A scan over the biaxial strain in the (10-10) plane to reach a wanted mean nearest-neighbour distance for AlIn3O6 (R3)

This search asks which biaxial strain in the (10-10) plane gives AlIn3O6 (R3) a mean nearest-neighbour distance of 2.0250 Å, within 0.0010 Å. The calculations are done with PBE in VASP. Runs can be done at -2.4, -1.2, 0, +1.2 and +2.4 %, but not at any setting in between or beyond.

Our starting point is +2.4 %, which gives 2.0290 Å. So far the value is too high. Since stretching a crystal usually moves its atoms apart, the next setting to try is 0 %, which gives 2.0167 Å.

From a straight line through the two latest results, the target should be reached at about +1.6 %. Running at +1.2 %, the nearest option, gives 2.0228 Å. No setting hits the target. The target of 2.0250 Å lies between the results for +1.2 % and +2.4 %, which are neighbouring settings, but neither is close enough. The nearest is +1.2 % with 2.0228 Å. A straight line between the two results reaches the target at about +1.6 %.